Looking through single layers for a target in-plane Young's modulus

I looked for a crystal with an in-plane Young's modulus of 32.04 N/m, within 3.00 N/m, among 11 single layers, working through them one at a time with PBE in CP2K.

Earlier calculations give the mean nearest-neighbour distance for every candidate, and I have collected these in the following table.

| candidate | mean nearest-neighbour distance (Å) |
|---|---|
| NbTeSe | 2.694 |
| GeIBr | 2.913 |
| TiS3 | 2.259 |
| SnIBr | 3.108 |
| Sb2Te2Se | 3.023 |
| SnTe2 | 2.994 |
| GeSb2Te4 | 3.005 |
| PbIBr | 3.154 |
| WSe2 | 2.551 |
| Cd2SeS | 2.712 |
| Hf2BrN2F | 2.286 |

For single layers, earlier results show the mean nearest-neighbour distance and in-plane Young's modulus mostly move in opposite directions: where the mean nearest-neighbour distance is larger, the in-plane Young's modulus is mostly lower. That guided the choice.

My first choice was PbIBr, and its in-plane Young's modulus turned out to be 14.14 N/m.

Since the result was below the target, I moved to SnTe2, with a smaller mean nearest-neighbour distance of 2.994 Å, and got 30.40 N/m.

This is therefore the crystal the search was meant to find, reached after two runs.